## Determination of the pressure that gives Si2Ge3Sn3 (Cm) a prescribed lattice parameter b

Calculations with PBE in the unnamed code are used to find the pressure at which the lattice parameter b of Si2Ge3Sn3 (Cm) comes to 4.194 Å, allowing a deviation of 0.004 Å. It should be understood that results can be obtained solely at 0, 1.5, 3 and 4.5 GPa.

A first calculation at 0 GPa yields 4.258 Å. The next run uses 1.5 GPa and gives 4.224 Å. This setting was chosen because the value so far was too high, and pressure usually shortens the lattice parameters. A linear estimate from the last two results places the target near 2.8 GPa. The run is therefore made at 3 GPa, the closest setting available, and yields 4.195 Å. It agrees with the target of 4.194 Å within the tolerance, which concludes the search.